This page records a search for the strain along [110] under uniaxial stress at which the volume per atom of WSiGe (I4mm) comes to 14.40 Å³, with a tolerance of 0.02 Å³. All runs use PET-OMat-S in UPET. Any answer must be taken from the settings that can actually be run, which are -3.6, -2.4, -1.2 and 0 %.

We start at 0 %, which gives 14.53 Å³.

So far the result is too high, and we know that stretching a crystal usually gives it more volume. That points to -2.4 % as the next setting. It gives 14.29 Å³.

Drawing a straight line through the last two results puts the target at roughly -1.3 %. We therefore run at -1.2 %, the closest setting available, and get 14.41 Å³.

That is close enough to the target of 14.40 Å³, and the search stops after three runs.

Here is the full list of runs from this section, in the order they were run.

| strain (%) | volume per atom (Å³) |
|---|---|
| 0 | 14.53 |
| -2.4 | 14.29 |
| -1.2 | 14.41 |